The task is to find the biaxial strain in the (010) plane at which Ni2Pd (C2/c) has a volume per atom of 11.764 Å³, to within 0.020 Å³. The calculations use PBEsol in Quantum ESPRESSO 7.5. We can only run the calculation at the following settings: -1.6, -0.8, 0, +0.8 and +1.6 %.

Our first calculation is at 0 %. It gives 11.926 Å³. The value so far is too high. Since stretching a crystal usually gives it more volume, the next run uses -1.6 %, which gives 11.723 Å³. Between -1.6 % and 0 % the result crosses the target, so we go to -0.8 % and obtain 11.817 Å³. The settings -1.6 % and -0.8 % are neighbours, and 11.764 Å³ lies between their results. Since neither is close enough, we report -1.6 % as the nearest, with 11.723 Å³. A straight line between the two results would give 11.764 Å³ at about -1.25 %.